At what strain along a shortest lattice vector under uniaxial stress does the band gap of PdPtSe2S2 (single layer) come to 1.090 eV, within 0.008 eV? This is settled by calculations with PBE in GPAW. No settings other than 0, +0.75, +1.5 and +2.25 % were accessible to the calculations.

The search starts at 0 %, which gives 1.147 eV. The first run, at the extreme end of the available settings, gives a value above the target, so only the settings on one side remain. The next is +0.75 %, which gives 1.093 eV. This is close enough to the target, and two runs suffice.